At which strain along [100] under uniaxial stress does the density of CoNiPt (Imm2) reach 14.255 g/cm³, within 0.007 g/cm³? We answer this with PBEsol calculations in VASP 6.6.1. Only the settings -0.75, 0, +0.75 and +1.5 % can be used.

A first calculation at -0.75 % yields 14.346 g/cm³.

The last result is too high, and stretching a crystal usually lowers its density. The next setting is +0.75 %. It yields 14.253 g/cm³.

The result meets the target of 14.255 g/cm³ within the tolerance. The search ends after two runs.

By interpolation, a value of exactly 14.255 g/cm³ corresponds to about +0.718 %.